The aim is to find the strain along [0001] under uniaxial stress at which the uniaxial stress of Al2GaAs2P (P3m1) reaches -1.03 GPa, within 0.20 GPa. This is determined by calculations with PBEsol+D3 in GPAW 26.7.0. Results may be obtained at -1.5, -0.75, +0.75 and +1.5 %, but not at intermediate or other settings.

The first run, at +0.75 %, gives 1.02 GPa.

At this stage the result was too high. It is known that more stretching needs more tensile stress. Accordingly, the search moved to -0.75 %, where the calculated value was -1.01 GPa. As this is within the tolerance of the target value, no further runs were made. The search required two runs.